The question is simple to state: what biaxial strain in its plane gives InS (single layer) a minimum direct gap of 0.92 eV, to within 0.04 eV? Calculations with PBE in GPAW provide the answer. The settings at which I am able to carry out runs are 0, +1.5, +3 and +6 %.

My first run is at +3 %. The result is 1.29 eV. The value is too high. With only one run I cannot tell in which direction to move, so I try +6 % next and obtain 0.90 eV. That is close enough to the target of 0.92 eV, and I stop after two runs. An interpolation between the runs suggests that exactly 0.92 eV corresponds to about +5.85 %.